I want the volume per atom of TaNbP2 (Pmm2) to come to 13.376 Å³, within 0.200 Å³, and I search for the share of P replaced by C that achieves this with PET-OMat-S calculations in UPET. You can choose among 0, 12.5, 62.5, 87.5 and 100 %, since these are the settings at which runs can be done.

Starting at 0 %, I obtain 16.073 Å³. My first run already used a setting at one end of the range, and its value came out too high. That leaves only settings on one side, so I try 62.5 % next. It gives 13.508 Å³. This meets the target of 13.376 Å³ within the tolerance, and the search stops.